# Band gap target across crystals of space group Cm

Search across 11 crystals of space group Cm. Target band gap: 3.164 eV ± 0.100 eV. Each candidate is run with PBE0@PBE in GPAW. Before this step, each structure was relaxed with PBEsol. Available beforehand: mean atomic mass for every candidate.

| candidate | mean atomic mass (u) |
|---|---|
| Al3Ga3AsP5 | 43.3 |
| HfW2SnN4O4 | 65.4 |
| Zn5CdSe2S4 | 60.5 |
| Mg6TeSe2S3 | 44.0 |
| Cd6TeSe2S3 | 88.0 |
| Ba2ZrHf3Sn2O12 | 66.5 |
| HfSiC2 | 57.6 |
| MgAl4SnN6 | 27.9 |
| Al2GaN3 | 27.6 |
| Y2GaN3 | 48.3 |
| KPTeH2O3 | 31.0 |

The choice follows a trend seen before in crystals of space group Cm. A higher mean atomic mass there mostly means a smaller band gap.

Mg6TeSe2S3 is run first and gives 3.587 eV. Result too high. Next candidate Y2GaN3, mean atomic mass 48.3 u, higher than before. Result 3.474 eV. From a linear estimate, the target lies at a mean atomic mass of about 60.1 u. Zn5CdSe2S4 has 60.5 u and yields 3.182 eV. This crystal meets the target within tolerance. The search stops here.